Which of 10 crystals of 5 elements has a formation energy of −1.494 eV/atom, within 0.040 eV/atom? We calculate the formation energy with PBE in CP2K 2026.2, one candidate at a time.

From earlier calculations, the volume per atom of each candidate is known:

```
candidate             volume per atom (Å³)
YSc4Al2InN8 (Pm)                      11.4
Zn2Cd2GeSn3O12 (R3)                   12.5
CrAgMoBiO8 (I-4)                      13.7
LaTiAlSnO6 (F-43m)                    11.7
Si2Ge3SnPbC (Pmm2)                    23.4
CsK3Cd2Hg2Sb4 (Pm)                    38.3
Ba3Sr3Pb2SO (I-42m)                   36.6
Hg3WPb3Sb2O14 (P321)                  18.9
Cd4Hg4TeSe4S3 (Imm2)                  29.8
Ba6Sr6Pb4SO3 (Fmm2)                   34.4
```

Earlier results for crystals of 5 elements give a useful rule. A larger volume per atom mostly comes with a higher formation energy. So the volume per atom guides the choice.

We start with Hg3WPb3Sb2O14. The result is −0.962 eV/atom.

Since the result is too high, we choose a crystal with a smaller volume per atom. This is LaTiAlSnO6, at 11.7 Å³. Its result is −2.687 eV/atom.

From a straight line through the two most recent points, a volume per atom of about 16.7 Å³ is expected to meet the target. Among those left, CrAgMoBiO8 (13.7 Å³) is nearest, and its result is −1.481 eV/atom.

So this is the crystal we were looking for.